Using HSE06+D3 in VASP, we calculate the band gap of 10 sheets that contain selenium one at a time until one comes to 1.33 eV, within 0.04 eV.

For each candidate, the mean nearest-neighbour distance is available from previous calculations and is listed below.

| candidate | form | mean nearest-neighbour distance (Å) |
|---|---|---|
| AlIn2Se3 | 2 layers | 2.49 |
| Ga2Se5 | single layer | 2.42 |
| Mg2Al2Se5 | 2 layers | 2.45 |
| AsSe2 | single layer | 2.36 |
| SbSe2 | single layer | 2.49 |
| BiSe2 | 2 layers | 2.56 |
| Sb2Te2Se | 2 layers | 2.90 |
| Al2Se5 | 4 layers | 2.40 |
| Mo2SeS3 | 3 layers | 2.40 |
| HfSe2 | single layer | 2.66 |

Among sheets that contain selenium, a larger mean nearest-neighbour distance has mostly gone together with a smaller band gap in earlier results. This helps us decide which candidate to try.

The first candidate is BiSe2, and its band gap comes out as 1.60 eV. The value is too high. HfSe2 has a larger mean nearest-neighbour distance, namely 2.66 Å, so it comes next, giving 1.30 eV. With this result inside the tolerance, the search has found its crystal after two runs.